Target: a mean nearest-neighbour distance of 2.318 Å within 0.010 Å, among 10 crystals that contain magnesium. Each candidate was calculated individually with LDA using SIESTA 5.4.2. The candidates and their known values of mean atomic mass are given in the table below.

| candidate | mean atomic mass (u) |
|---|---|
| Mg2PbP2 (P-4m2) | 64 |
| CaMg2SbN (P4/mmm) | 45 |
| CaMg2BiN (P4/mmm) | 62 |
| Mg2Zn4Se5S (P3m1) | 61 |
| CaMg2AsN (P4/mmm) | 36 |
| Mg2In2Te2S3 (P-3m1) | 70 |
| Mg6As3P (R-3m) | 40 |
| Mg4SiSnO8 (P3m1) | 27 |
| Mg2CdPt (P6_3/mmc) | 89 |
| Mg6TeSe5 (R3) | 56 |

Within crystals that contain magnesium, earlier results link a higher mean atomic mass to a larger mean nearest-neighbour distance in most cases. The candidates were chosen on this basis.

The calculation for Mg2PbP2, taken first, yields 2.689 Å.

The result is too high. The next candidate, Mg6As3P, has a lower mean atomic mass (40 u) and gives 2.610 Å.

Since the value exceeds the target, Mg4SiSnO8 was taken next because of its lower mean atomic mass of 27 u. The result is 1.857 Å.

Linear estimate: a mean atomic mass of about 35 u. Nearest remaining candidate: CaMg2AsN, with 36 u. Result: 2.324 Å.

This crystal is the one sought, and the search ends after four runs.